Sought is the biaxial strain in the (0001) plane at which ZrHfMo4N6 (P312) has a strain normal to the plane of -0.27 % (within 0.05 %). Calculations with PBEsol in the unnamed plane-wave code are used for this. No settings other than -1, -0.5, +0.5 and +1 % are accessible for the runs.

A first run at -0.5 % gives 0.25 %. It is known that a crystal that is stretched in a plane usually gets thinner across it. With the current value too high, the search was therefore moved to +0.5 %, which gave -0.24 %. With this, the target of -0.27 % is met within the tolerance, and the search is ended.